This section determines, by PET-MAD-S 1.6 calculations in UPET 0.3.1, the strain along [11-20] under uniaxial stress that brings the transverse strain of Ag2O (CdI2 type) to −0.677 % with a tolerance of 0.080 %. Runs may be carried out at -2, -1, +1 and +2 %, and at no other settings.

Starting at +2 % yields −0.817 %.

It is known that a crystal that is stretched in one direction usually shrinks across it. With the present value too low, the search therefore moves to +1 %, which returns −0.433 %.

Between the adjacent settings +1 % and +2 % the result crosses −0.677 %, but neither result is within tolerance, so no available setting qualifies. The closest is +2 % (−0.817 %). Interpolating linearly between them gives an estimate of about +1.6 %.